Tuning the band gap of Hf2TiSe6 (single layer) by strain along a shortest lattice vector under uniaxial stress

The aim here is to find the strain along a shortest lattice vector under uniaxial stress at which Hf2TiSe6 (single layer) has a band gap of 0.412 eV, to within 0.002 eV. The runs were done with r2SCAN in VASP 6.6.1. Bear in mind that we can only look at -1, 0, +1 and +2 %, since those are the settings for which runs can be done here.

The search begins at 0 %, which gives 0.405 eV. This falls short of the target, but a single run cannot tell which way to go. A second run at -1 % gives 0.332 eV. That moved away from the target. Going the other way, to +1 %, gives 0.411 eV. That is close enough to the target of 0.412 eV, and the search ends.